## Search among crystals of three elements for a target effective hole mass

The question for this part of the work was which of 10 crystals of three elements reaches an effective hole mass of 0.45 mₑ, within 0.08 mₑ. We answered it with LDA calculations in SIESTA, one candidate after another. The geometries entering these calculations come from an earlier relaxation with PBE+D3(BJ). For each of the candidates, the minimum direct gap is available from previous calculations, as shown below.

| candidate | structure | minimum direct gap (eV) |
|---|---|---|
| CdSnO2 | Imma | 1.023 |
| WMoO4 | Cm | 1.314 |
| AlAuCl4 | C2/m | 1.876 |
| VOF3 | P2_1/c | 3.298 |
| MgPbO2 | Amm2 | 1.193 |
| W3MoS8 | Imm2 | 1.552 |
| ZnSn3O4 | P4mm | 1.645 |
| MgSnO2 | Amm2 | 1.301 |
| InB7N8 | Imm2 | 0.424 |
| MgSn3O4 | P4mm | 1.770 |

Among crystals of three elements, a larger minimum direct gap has generally gone together with a larger effective hole mass in earlier results, so the search was steered accordingly. Our starting point was ZnSn3O4, for which the calculation gave 1.06 mₑ. The result was too high. We therefore chose a candidate with a smaller minimum direct gap, WMoO4 with 1.314 eV, and obtained 0.46 mₑ. That matches the target of 0.45 mₑ, and the search was complete.